Matching a set longitudinal speed of sound within crystals of space group Imm2 that contain tin

This entry identifies which of 13 crystals of space group Imm2 that contain tin has a longitudinal speed of sound of 6.2 km/s, within 0.1 km/s. It calculates the longitudinal speed of sound for one candidate at a time with PBEsol in VASP.

For each candidate, the mean nearest-neighbour distance is already known from earlier calculations:

| candidate | mean nearest-neighbour distance (Å) |
|---|---|
| Si2GeSnO8 | 1.81 |
| Si7GeSn2 | 2.42 |
| Si4SnC5 | 1.91 |
| Si3Ge2Sn | 2.43 |
| SiGe2SnO8 | 1.85 |
| Mg6SiGeSn | 2.77 |
| Si2Ge3Sn | 2.43 |
| SiSnC2O8 | 1.43 |
| Si3GeSn2 | 2.47 |
| Si9Sn | 2.37 |
| HfSiGeSnO8 | 1.87 |
| Si4GeSn | 2.42 |
| SiGeSn2O8 | 1.86 |

Among crystals of space group Imm2 that contain tin, a larger mean nearest-neighbour distance mostly goes with a lower longitudinal speed of sound, according to earlier results. The search uses this to choose candidates. Starting with SiSnC2O8, the search obtains 6.4 km/s. Since the value lies above the target, the search picks Si2GeSnO8, whose mean nearest-neighbour distance of 1.81 Å is larger. It gives 8.6 km/s. The result for Si2GeSnO8 moves away from the target, against the rule of thumb, so the mean nearest-neighbour distance does not settle the matter alone. Since the value lies above the target, the search picks Si3GeSn2, whose mean nearest-neighbour distance of 2.47 Å is larger. It gives 5.3 km/s. By a linear estimate, the target corresponds to a mean nearest-neighbour distance of about 2.29 Å. Of the candidates left, Si9Sn with 2.37 Å comes closest and returns 7.4 km/s. That is too high, so the next candidate has a larger mean nearest-neighbour distance: Si3Ge2Sn, with a mean nearest-neighbour distance of 2.43 Å. It gives 5.7 km/s. Too low. A candidate with a smaller mean nearest-neighbour distance follows, namely Si7GeSn2 at 2.42 Å, and yields 6.1 km/s. This matches the target of 6.2 km/s, and the search ends after six runs.